# Protocol: setting the mean nearest-neighbour distance of NaO (P-62m) through the share of O replaced by S

At which share of O replaced by S does the mean nearest-neighbour distance of NaO (P-62m) reach 1.95 Å, within 0.01 Å? This is answered by calculations with r2SCAN in the unnamed plane-wave code. The possible settings for a run are limited to 0, 16.7, 66.7, 83.3 and 100 %, so the answer has to be found among these values.

At 66.7 %, the starting point, the calculation gives 2.08 Å.

This is too high. One run does not show which way to move, so a second run is made at 16.7 %. It gives 1.95 Å. The deviation from the target is now within the tolerance. The search therefore ends after two runs.